Search over share of Al replaced by B for the lattice parameter a of AlN (wurtzite)

AlN (wurtzite): the share of Al replaced by B that gives a lattice parameter a of 2.882 Å within 0.030 Å is sought. Each run uses PBEsol in Quantum ESPRESSO. We can compute at 0, 25, 50, 75 and 100 %, and at no setting in between.

Starting at 25 %: 2.984 Å. Result too high, direction unknown. At 50 %: 2.876 Å.

This is within tolerance of the target, so the search ends. An interpolation puts exactly 2.882 Å at roughly 48.6 %.